Picking one of the crystals that contain zinc to match a Young's modulus

Among 11 crystals that contain zinc, I searched for a Young's modulus of 139.45 GPa within 3.00 GPa, running PET-OMAD-S in UPET 0.3.1 for one candidate at a time.

The volume per atom of each candidate is known from earlier calculations:

```json
[
  {"candidate": "ZnHgS2", "structure": "P3m1", "volume per atom (Å³)": 22.1},
  {"candidate": "Zn2Cd3Se3S2", "structure": "Cm", "volume per atom (Å³)": 24.3},
  {"candidate": "Zn4Cd2Hg2P4BrCl3", "structure": "Fmm2", "volume per atom (Å³)": 24.7},
  {"candidate": "Zn2AlAgSe4", "structure": "I-42m", "volume per atom (Å³)": 23.2},
  {"candidate": "ZnAlPS", "structure": "R3m", "volume per atom (Å³)": 19.8},
  {"candidate": "Zn2Cd2TeSe3", "structure": "R3m", "volume per atom (Å³)": 26.6},
  {"candidate": "Zn4TeSe2S", "structure": "P3m1", "volume per atom (Å³)": 22.9},
  {"candidate": "ZnAgPt2", "structure": "P4/mmm", "volume per atom (Å³)": 14.8},
  {"candidate": "Sr3Ca3ZnAu2Hg", "structure": "Amm2", "volume per atom (Å³)": 29.9},
  {"candidate": "Y2ZnSe4", "structure": "spinel", "volume per atom (Å³)": 26.1},
  {"candidate": "ZnAlGaSe4", "structure": "I-4", "volume per atom (Å³)": 23.5}
]
```

Earlier results for crystals that contain zinc show that those with a larger volume per atom mostly have a lower Young's modulus. That guides the choice here.

The first run, for ZnAlPS, gives 101.58 GPa. Too low. Moving to a smaller volume per atom, I ran ZnAgPt2 (volume per atom 14.8 Å³) and got 139.61 GPa. That is close enough to 139.45 GPa to be within the tolerance, so this crystal is the one sought.